Our question is simple to state: what share of Se replaced by Te brings the density of CaSe (rock salt) to 4.08 g/cm³, to within 0.03 g/cm³? Calculations with PET-OMAD-S in UPET will tell us. Runs are available at 0, 25, 50, 75 and 100 % and at no other settings.

To begin, we try 100 %. The result is 4.47 g/cm³. The value from the first run, made at the end of the range, is too high. The remaining settings all lie on one side, so 50 % comes next. It yields 4.20 g/cm³. From a linear estimate through the last two runs we get about 28 %, so we run at the nearest available setting, 25 %. It gives 4.06 g/cm³. That is within the tolerance, and no further runs are needed.